Finding the biaxial strain in the (001) plane that gives AlWO4 (C2/m) a chosen density

The question is at which biaxial strain in the (001) plane the density of AlWO4 (C2/m) reaches 7.745 g/cm³, within 0.010 g/cm³. Calculations with r2SCAN in VASP are used to answer it. The accessible settings are limited to -1.2, 0, +1.2 and +2.4 %.

Starting at 0 %, the calculation returns 7.655 g/cm³.

Because stretching a crystal usually lowers its density, the search can respond to a value that is too low in a definite way. It continues with -1.2 %. That run gives 7.751 g/cm³. With this value the target is reached within the tolerance. The search is complete.